Which biaxial strain in the (001) plane gives PbS (rock salt) a strain normal to the plane of 0.17 %, within 0.03 %? To find out, we calculate the strain normal to the plane with optB86b-vdW in VASP at several settings. We can carry out runs at -1.5, -0.75, +0.75 and +1.5 % and at no other settings.

The first run, at +1.5 %, gives -0.31 %.

So far the value is too low. Physics gives a clear hint here: a crystal that is stretched in a plane usually gets thinner across it. Following that hint, we move to +0.75 % and obtain -0.15 %.

Drawing a straight line through the last two results, we expect the target at roughly -0.75 %. We run at -0.75 %, the closest available setting, and obtain 0.16 %.

The search is finished, since this value is close enough to 0.17 %. It took three runs.